At which strain along [11-20] under uniaxial stress does Mg3ZnO4 (R-3m) reach a volume per atom of 9.38 Å³, within 0.01 Å³? I worked this out with rigid-ion Morse calculations in LAMMPS. The setup allows runs at -1, -0.5, 0, +0.5 and +1 %, but not at any other setting.

At 0 %, the first result was 9.41 Å³. With the current value too high, and given that stretching a crystal usually gives it more volume, the sensible next step was -0.5 %. It produced 9.38 Å³. That was close enough, so the search ended after two runs.